### Finding the strain along [1-100] under uniaxial stress that gave AlBP2 (P3m1) a set volume per atom

Aim of this series: the strain along [1-100] under uniaxial stress giving AlBP2 (P3m1) a volume per atom of 15.15 Å³ within 0.03 Å³, found from runs with LDA in CP2K. Settings available for the runs: -3, -1.5, 0, +1.5 and +3 %. Nothing in between could be run.

Run 1 was made at 0 % and gave 15.44 Å³. The value so far was too high. Since stretching a crystal usually gives it more volume, the next run used -1.5 %, on the side this pointed to, and gave 15.28 Å³. From a straight line through the last two points, the target lay at about -2.7 %. At -3 %, the nearest available setting, the result was 15.14 Å³. The result lay within the tolerance, so the search stopped there.